For MgGeP2 (I-42d), the share of P replaced by As giving a band gap of 1.287 eV within 0.020 eV is located with PBEsol calculations in the unnamed code. Runs are restricted to 0, 25, 50, 75 and 100 %, and no other settings can be used.

The first run, at 75 %, gives 0.928 eV. Since the result is too low and one run does not show the direction, 25 % is tried next. The result is 1.244 eV. Since the target has not yet been reached in this direction, 0 % is taken next, with the result 1.294 eV. The target of 1.287 eV is thus met within the tolerance, and the search is concluded after three runs. Interpolating between the runs, a value of exactly 1.287 eV is expected at about 3.5 %.